## Search for the share of Sb replaced by P that gives Al3Ga2Sb3As2 (Cm) a target lattice parameter b

The question is at which share of Sb replaced by P the lattice parameter b of Al3Ga2Sb3As2 (Cm) reaches 4.0099 Å, within 0.0100 Å. Calculations with PET-OMAD-S in UPET answer it. Runs are possible only at the following settings: 0, 33.3, 66.7 and 100 %.

At 0 %, the first run gives 4.2091 Å. Step one took the extreme setting. The value came out too high. This leaves settings on a single side. 33.3 % is chosen next. The result is 4.1062 Å. Drawing a straight line through the last two runs puts the target at about 64 %. The run is made at 66.7 %, as close as possible. It gives 4.0057 Å. The tolerance is met. The search concludes with three runs in total.

The table below lists all runs described above, in the order in which they were made.

\begin{tabular}{lr}
\hline
share replaced (\%) & b (Å) \\
\hline
0 & 4.2091 \\
33.3 & 4.1062 \\
66.7 & 4.0057 \\
\hline
\end{tabular}